At which share of Nb replaced by V does the longitudinal speed of sound of TaNb5N6 (P-62m) come to 8.127 km/s, within 0.040 km/s? This is determined with PET-OMAD-S in UPET. The accessible settings are limited to 0, 20, 60, 80 and 100 %.

At 20 %, the first run yields 7.524 km/s. This falls short of the target, and a single point does not show which way to move. A run at 60 % gives 7.889 km/s. A linear estimate from the last two runs puts the target at about 86 %. The nearest setting available is 80 %, which gives 8.114 km/s. This is within tolerance of the target, and the search ends.